Using r2SCAN in GPAW 26.7.0, we calculate the density of 15 crystals that contain silicon, one at a time, until we find one at 5.8 g/cm³ within 0.3 g/cm³.

For every candidate, the mean atomic mass is known in advance and listed below.

```
candidate              mean atomic mass (u)
HfCoNiSi2 (Cccm)                      70.46
ZrSi2GeO8 (C2)                        29.00
SiGeO4 (Cmmm)                         27.45
Co2Ni2SiGe (P-6m2)                    55.99
Si3Ge3PbC (P3m1)                      65.17
Ta6SiGe (Pm-3)                       148.30
Ni3PtSi3Ge (Pm)                       66.01
YInSi2O7 (C2)                         33.81
CdSiSbAs (I2_12_12_1)                 84.29
W2MoSi4Ge2 (C2/m)                     80.14
HfSiC2 (R3m)                          57.65
TiVSiGe (Pmmm)                        49.88
Si3Ge (Fmm2)                          39.22
Si2Ge3Pb2C (Pmm2)                     87.56
Si3Ge2PbC2 (Cmm2)                     57.59
```

We can use what earlier results tell us about crystals that contain silicon. In these, the ones with a higher mean atomic mass mostly also have a higher density, and this steers the search.

Starting with Si3Ge, we find a density of 3.0 g/cm³. Too low. The next candidate should have a higher mean atomic mass, so we pick Ni3PtSi3Ge, with 66.01 u, and get 8.4 g/cm³. A straight line through the last two results puts the target at a mean atomic mass of about 53.11 u. Of the candidates left, Co2Ni2SiGe comes nearest (55.99 u), and it gives 8.5 g/cm³. The result for Co2Ni2SiGe moved away from the target, against the rule of thumb, so mean atomic mass is not all that matters. The search goes on. We are too high, which points to a crystal with a lower mean atomic mass. With 49.88 u, TiVSiGe fits, and it gives 5.7 g/cm³. So this crystal is the one we were searching for, and we can stop here.